# Searching among crystals that contain aluminium for a target effective electron mass

The target is an effective electron mass of 0.569 mₑ, within 0.020 mₑ, among 8 crystals that contain aluminium. Calculations with PBEsol in the unnamed plane-wave code were done for one candidate at a time.

The table below lists the band gap of each candidate, taken from earlier calculations.

| candidate | band gap (eV) |
|---|---|
| MgZnAlCuTe4 (I-4) | 1.325 |
| Al6SbAs4P (Cm) | 1.356 |
| Al2GaInSb4 (Pmm2) | 0.448 |
| Y2AlGa2N5 (I-4m2) | 0.885 |
| YAl2Ga3N6 (P3m1) | 2.123 |
| Al2GaInCu4O8 (C2/m) | 1.231 |
| Al3In2As5 (Imm2) | 0.693 |
| Sc3Al3GaB5N12 (P31m) | 2.124 |

Among crystals that contain aluminium, previous results show that the effective electron mass is mostly larger where the band gap is larger, so the choice was guided by the band gap. The calculation for Sc3Al3GaB5N12, the first candidate, gives 1.271 mₑ. Since the result is too high, I moved to Al2GaInCu4O8, whose band gap is smaller at 1.231 eV, and this gives 0.561 mₑ. Since this is within the tolerance, the search ended here with the crystal that was being looked for, having needed two runs.